### Finding the right pressure for a target band gap of CsPbI2Cl (Pmmm)

For CsPbI2Cl (Pmmm), which pressure brings the band gap to 2.18 eV, give or take 0.02 eV? We find out by running PBE in Quantum ESPRESSO 7.5. Keep in mind that the runs are limited to 0, 1, 2, 3 and 4 GPa.

A first run at 1 GPa comes out at 2.37 eV. Too high so far. A second run at 3 GPa, to learn the direction, gives 2.19 eV. That is within the tolerance, so the search ends here after two runs.